## The volume per atom of Ti2Al5W (Pmm2) as a function of biaxial strain in the (001) plane

For Ti2Al5W (Pmm2), we search for the biaxial strain in the (001) plane that gives a volume per atom of 15.41 Å³ within 0.03 Å³. The runs use PET-OMat-S in UPET. Calculations are available only at -2, -1, 0, +1 and +2 %.

Run one uses +2 % and gives 16.04 Å³. So far the value is too high. The next setting is 0 %, chosen because stretching a crystal usually gives it more volume. It gives 15.73 Å³. Drawing a straight line through the last two results points to about -2.1 %. At the nearest setting, -2 %, the result is 15.40 Å³. This is within the tolerance of the target, so the search stops.

Below, the runs appear in the order in which they were carried out.

| strain (%) | volume per atom (Å³) |
|---|---|
| 2 | 16.04 |
| 0 | 15.73 |
| -2 | 15.40 |